The question: which of 11 crystals that contain molybdenum has a maximum zone-centre phonon frequency without LO shift of 898.6 cm⁻¹, within 20.0 cm⁻¹? The maximum zone-centre phonon frequency without LO shift is calculated with PBEsol in Quantum ESPRESSO, for one candidate at a time.

Each candidate's bulk modulus is already known from earlier work. Here they are.

```
candidate                  bulk modulus (GPa)
SrMoO3 (cubic perovskite)               203.3
GaMo3 (Pm-3n)                           249.2
TaNbMo2 (P4/mmm)                        242.6
Al2Ru3Mo3 (R32)                         245.5
NbWMo2 (Cmmm)                           263.8
Al5Mo (P6_322)                          127.1
HfMo2 (cubic Laves)                     211.8
WMo (CsCl type)                         305.4
PtWMo2 (P4/mmm)                         301.1
TiTaMo2 (Heusler)                       215.3
SrMoO4 (I4_1/a)                          72.3
```

Earlier work on crystals that contain molybdenum helps here. In those crystals, the maximum zone-centre phonon frequency without LO shift mostly falls as the bulk modulus rises. So we pick candidates accordingly.

Our first choice is TiTaMo2. The calculation gives 269.7 cm⁻¹. The result is below the target. We move to SrMoO4, with a lower bulk modulus of 72.3 GPa. Its result is 887.6 cm⁻¹. So this crystal is the one sought. We stop here.